**Finding the biaxial strain in the (0001) plane that gives W2Mo2Se3S5 (P3m1) a target mean nearest-neighbour distance**

This search asks which biaxial strain in the (0001) plane gives W2Mo2Se3S5 (P3m1) a mean nearest-neighbour distance of 2.491 Å, within 0.001 Å. The calculations are done with rVV10 in the unnamed plane-wave code. Runs can be done at 0, +1.2, +2.4 and +3.6 %, but not at any setting in between or beyond.

Our starting point is 0 %, which gives 2.473 Å.

Physics helps here: stretching a crystal usually moves its atoms apart. As the current value is too low, we move to +2.4 %. The result is 2.491 Å.

This lies within the tolerance, and we stop here after two runs.